The task was to find the biaxial strain in the (001) plane that brought the density of SiGeSn2O8 (Pm) to 6.089 g/cm³, within 0.007 g/cm³. Each run was a SevenNet-0+D3(BJ) calculation done in SevenNet. We could only run calculations at -1.5, -0.75, 0, +0.75 and +1.5 %, so we limited the search to these settings.

At +1.5 %, the first calculation gave 6.056 g/cm³. We were too low at this stage. Since stretching a crystal usually lowers its density, we moved to 0 %, on the side that should correct this. That run gave 6.128 g/cm³.

A straight line through the last two runs reached the target at about +0.81 %. The nearest setting available was +0.75 %, which gave 6.091 g/cm³. This was within the tolerance, so the search stopped here.

Here are all of the runs from this walkthrough, listed in the order they were made.

| strain (%) | density (g/cm³) |
|---|---|
| 1.5 | 6.056 |
| 0 | 6.128 |
| 0.75 | 6.091 |